### Finding the biaxial strain in the (001) plane that gives K2SnBr6 (Fm-3m) a chosen volume per atom

For K2SnBr6 (Fm-3m), we look for the biaxial strain in the (001) plane that gives a volume per atom of 32.40 Å³, to within 0.04 Å³. Each run is a PBEsol calculation in GPAW. Only the settings -0.75, 0, +0.75 and +1.5 % are open to calculation, and no values in between can be tried.

At 0 %, the starting point, the result is 32.33 Å³.

So far the value is too low. Physics gives a clear hint here: stretching a crystal usually gives it more volume. Following that hint, we move to +1.5 % and obtain 32.73 Å³.

The target lies between the results at 0 % and +1.5 %, so we try +0.75 %, which lies between them. It gives 32.54 Å³.

The search ends without a match. Of the two neighbouring settings 0 % and +0.75 %, whose results enclose 32.40 Å³, 0 % comes closest with 32.33 Å³, though still outside the tolerance. If we draw a straight line between the two results, it meets the target at about +0.25 %.